Here we search 15 crystals that contain lithium for one with a Fermi velocity of 5.406 ×10⁵ m/s, accepting a deviation of 0.400 ×10⁵ m/s. The calculations, made one candidate at a time, use PBE in ABINIT. Earlier calculations have already given the volume per atom of every candidate. These values are collected in the following table.

| candidate | structure | volume per atom (Å³) |
|---|---|---|
| LiPt | WC type | 14.0 |
| LiInAg2 | Heusler | 18.4 |
| LiAg2 | P-3m1 | 17.0 |
| LiMg | CsCl type | 20.2 |
| LiBi | P4/mmm | 24.1 |
| LiAl3 | Cu3Au type | 16.3 |
| LiAg2Sn | Heusler | 18.7 |
| LiAu | NiAs type | 19.1 |
| LiCoO2 | P4/mmm | 8.2 |
| LiPd3 | Cu3Au type | 14.7 |
| LiMgAuSn | F-43m | 18.9 |
| LiCuF2 | P4/mmm | 11.1 |
| LiAu3 | Cu3Au type | 16.7 |
| LiAl | Fd-3m | 16.1 |
| LiMgPdSn | F-43m | 17.3 |

For crystals that contain lithium, earlier results suggest a simple rule: where the volume per atom is larger, the Fermi velocity is mostly higher as well. We let this rule guide the search.

1. For the first run we choose LiMgAuSn, and obtain 8.298 ×10⁵ m/s.
2. We are above the target, so we look for a smaller volume per atom. The choice falls on LiAl, with 16.1 Å³, which gives 5.420 ×10⁵ m/s.

This crystal meets the target within the tolerance, which concludes the search.